Setting strain along [0001] under uniaxial stress for a target band gap in BaTiB2O6 (R-3)

This entry seeks the strain along [0001] under uniaxial stress at which BaTiB2O6 (R-3) has a band gap of 2.582 eV. A deviation of 0.004 eV is accepted. The runs use PBEsol in VASP. Runs are available only at the following settings: 0, +1, +2 and +3 %.

Run one is at +2 %. It gives 2.638 eV. The result is too high. A second point is needed to find the direction. At +1 % the value is 2.611 eV. Drawing a straight line through the last two results gives about −0.1 %. The closest setting available is 0 %. It yields 2.585 eV. This is close enough to the target. No further runs are needed.